## Matching a target mean nearest-neighbour distance within crystals that contain chlorine

The task is to find, among 16 crystals that contain chlorine, one with a mean nearest-neighbour distance of 2.3459 Å ± 0.0500 Å. The candidates are calculated one after another with SevenNet-0 in SevenNet.

The mean atomic mass of each candidate is known beforehand. The values are:

| candidate | structure | mean atomic mass (u) |
|---|---|---|
| TbY2ClO4 | P4/mmm | 54.52 |
| RbZn2BCl2O3 | R32 | 38.44 |
| Na2Hf3Cl8 | R-3m | 66.54 |
| NaLi3H8Cl4O4 | C2/m | 12.88 |
| Mg8As4BrCl3 | R-3m | 42.52 |
| Li8H6BrClO6 | Pm | 12.41 |
| Pb2ClF3 | R3m | 84.47 |
| LiCl | rock salt | 21.20 |
| CsRbSnBr4Cl2 | I-4m2 | 80.84 |
| Ca2ZnCl2O2 | I4/mmm | 35.49 |
| Li4H3ClO3 | P2_1/m | 10.38 |
| Ba3SrMg2P3Cl3 | Cm | 62.29 |
| LuYPCl | R3m | 82.58 |
| Cs2ScAgCl6 | Fm-3m | 63.13 |
| CsClO4 | F-43m | 38.73 |
| CaHClO | P6_3mc | 23.13 |

Earlier results for crystals that contain chlorine show that those with a higher mean atomic mass mostly have a larger mean nearest-neighbour distance. This guides the choice of candidates.

1. The first candidate is NaLi3H8Cl4O4. Its mean nearest-neighbour distance comes out as 1.4573 Å.
2. A candidate with a higher mean atomic mass should bring the value up. The next one is TbY2ClO4, whose mean atomic mass is 54.52 u, and it gives 2.3669 Å.

With a result this close to 2.3459 Å, this crystal is the one looked for, and the search is complete.